The target is a density of 7.795 g/cm³ for NiRu3Si4 (Pm), within 0.020 g/cm³. The setting to vary is the biaxial strain in the (100) plane. Each run uses PBEsol in VASP. Runs are possible only at -3.6, -2.4, -1.2 and 0 %.

The first run is at 0 %. It gives 7.595 g/cm³. The value so far is too low. We know that stretching a crystal usually lowers its density. So the next setting is -2.4 %. It gives 7.808 g/cm³. The result is close enough to 7.795 g/cm³. The search ends after two runs. Interpolation between the runs puts exactly 7.795 g/cm³ at about -2.25 %.